The target was a band gap of 5.42 eV, within 0.20 eV. The candidates were 10 crystals of space group C2/m. I calculated one at a time, with SCAN in VASP 6.6.1. I didn't relax the structures with the method used here. They had been relaxed with r2SCAN beforehand.

Each candidate's mean atomic mass was already available:

| candidate | mean atomic mass (u) |
|---|---|
| HfTi3Se8 | 79.49 |
| TiO2 | 26.62 |
| Nb3Mo4 | 94.65 |
| HfO2 | 70.16 |
| InAg | 111.34 |
| K2WO4 | 46.58 |
| ZrO2 | 41.07 |
| Ta6CN2 | 125.08 |
| Y2Si2O7 | 31.45 |
| GeSn5Se6 | 95.00 |

For crystals of space group C2/m, earlier results show a clear trend. A higher mean atomic mass usually means a smaller band gap. So I picked candidates with that in mind.

The first candidate was ZrO2. Its band gap came out at 4.91 eV. The value was too low, so the next candidate needed a lower mean atomic mass. Y2Si2O7 has 31.45 u. Its result was 5.36 eV. This one fits, so I stopped here.